Find the biaxial strain in the (001) plane for which the volume per atom of AlSb (zinc blende) is 30.24 Å³, to within 0.06 Å³. The volume per atom comes from PET-OMat-S calculations in UPET. The available settings are 0, +1.5, +3 and +4.5 %. There are no runs at any other setting.

At +1.5 %, the result is 30.67 Å³.

The value so far is too high. Since stretching a crystal usually gives it more volume, the next setting to try is 0 %, on the side that this points to. It gives 30.23 Å³.

Inside the tolerance. The search finishes after two runs.